# Finding the strain along [11-20] under uniaxial stress at which LuAgO2 (R-3m) reaches a target volume per atom

At which strain along [11-20] under uniaxial stress does the volume per atom of LuAgO2 (R-3m) reach 15.49 Å³, within 0.01 Å³? This question is answered by calculations with PBEsol in VASP. Runs are available at 0, +0.5, +1 and +1.5 % and at no other settings.

Starting at 0 %, the value comes out as 15.41 Å³. It is known that stretching a crystal usually gives it more volume. With the present value too low, the search therefore continues with +1 %, and the result is 15.49 Å³. With this value the target of 15.49 Å³ is met within the tolerance, and the search is finished.